Search for a target minimum direct gap among crystals that contain aluminium

Calculations with LDA in VASP determine the minimum direct gap of 10 crystals that contain aluminium, one at a time, until one comes to 3.3 eV, within 0.2 eV.

The following values of volume per atom come from earlier calculations on the candidates.

| candidate | structure | volume per atom (Å³) |
|---|---|---|
| Al2Ga3BN6 | Cm | 9.89 |
| AlInAs2 | P-4m2 | 24.82 |
| Al5InP6 | C222 | 20.84 |
| Al2InBP4 | Pm | 18.68 |
| GaAlAs2 | Pmc2_1 | 22.30 |
| AlGaO3 | R32 | 8.92 |
| LaLuAl2O6 | P-3m1 | 11.90 |
| LaYAl2O6 | R32 | 10.21 |
| KTi2AlO6 | Amm2 | 15.44 |
| SrTiAl2O6 | R32 | 9.76 |

Earlier data on crystals that contain aluminium show that the minimum direct gap is mostly smaller where the volume per atom is larger. This holds for crystals that contain aluminium and directs the search.

For Al2InBP4, the first candidate, the minimum direct gap comes out as 0.7 eV. Since the value is below the target, AlGaO3 is chosen for its smaller volume per atom of 8.92 Å³. Its result is 4.5 eV. By a straight line through the two latest results, the target lies near a volume per atom of 12.00 Å³. The nearest remaining candidate is LaLuAl2O6, with 11.90 Å³, which gives 3.9 eV. Linear estimation places the target at a volume per atom near 14.88 Å³. Among the candidates left, KTi2AlO6 lies nearest, at 15.44 Å³, and its result is 3.2 eV. This crystal meets the target of 3.3 eV, so the search stops here.